Search over isotropic strain for a target pressure in AgCl (rock salt)

We search for the isotropic strain at which the pressure of AgCl (rock salt) reaches −2.14 GPa within 0.20 GPa, computing each run with PBE in the unnamed code. We restrict the calculations to the settings -3, -2.5, -2, -1.5, -1, -0.5, +0.5, +1, +1.5, +2, +2.5 and +3 %, since the setup admits no others.

Starting at +1.5 %, we find −1.66 GPa. The current value is too high. Since compressing the lattice raises the pressure, the search moves to +2.5 %, which gives −2.55 GPa. The last two runs define a line that meets the target at roughly +2.04 %. We take the nearest setting, +2 %, and get −2.13 GPa. The result meets the target of −2.14 GPa within the tolerance, so the search stops here.